**Shear strain between [110] and [001] as a means of setting the band gap of ZnS (zinc blende)**

The following runs, performed with G0W0@LDA in ABINIT 10.8.3, seek the shear strain between [110] and [001] that brings the band gap of ZnS (zinc blende) to 3.24 eV, with a tolerance of 0.01 eV. The crystal structures had been relaxed with PBEsol before these calculations were performed. Calculations are available only at the following settings: 0, +1.5, +3 and +4.5 %.

The first run, at +3 %, gives 3.30 eV.
Being too high, this value calls for a second run, since the direction cannot be inferred from one point. At 0 % the result is 3.40 eV.
The straight line defined by the last two runs meets the target at approximately +4.8 %. The next run is therefore made at +4.5 %, the nearest available setting, giving 3.24 eV.
This value meets the target of 3.24 eV within the tolerance, which concludes the search.

The table that follows gathers all of the runs described above, in their original order.

```
strain (%)  band gap (eV)
3                    3.30
0                    3.40
4.5                  3.24
```